### Screening crystals of four elements for a specified effective electron mass

This record addresses the following question: which of 10 crystals of four elements has an effective electron mass of 0.529 mₑ, within 0.020 mₑ? The effective electron mass is calculated for one candidate at a time with PBEsol in GPAW 26.7.0. Before the present calculations, each structure was relaxed with PBE.

For reference, the minimum direct gaps of the candidates, taken from earlier calculations, are as follows.

| candidate | minimum direct gap (eV) |
|---|---|
| Al2Ga3InP6 (Cm) | 1.2 |
| MgZn3Te2S2 (P3m1) | 0.4 |
| Ba2NaLiAs2 (P-62m) | 0.6 |
| Ga7InAs3P5 (Cm) | 0.7 |
| ScAl5WO12 (P1) | 3.0 |
| Ba2NaLiSb2 (P-62m) | 0.7 |
| Al4SbAs2P (Amm2) | 0.6 |
| CdPb3Te3S (Pmm2) | 0.9 |
| BaZrAl2O6 (P4/mmm) | 2.0 |
| YSc2GaN4 (P4mm) | 0.4 |

The search draws on a tendency seen in earlier results for crystals of four elements, where those with a larger minimum direct gap mostly also have a larger effective electron mass.

Calculated first, ScAl5WO12 has an effective electron mass of 3.058 mₑ. As the result exceeds the target, the next candidate should have a smaller minimum direct gap. Ba2NaLiSb2, with 0.7 eV, yields 0.267 mₑ. On a straight line through the last two points, the target corresponds to a minimum direct gap of approximately 0.9 eV. The nearest remaining crystal, CdPb3Te3S (0.9 eV), gives 0.516 mₑ. As the result falls within the tolerance, this crystal is the one the search was for.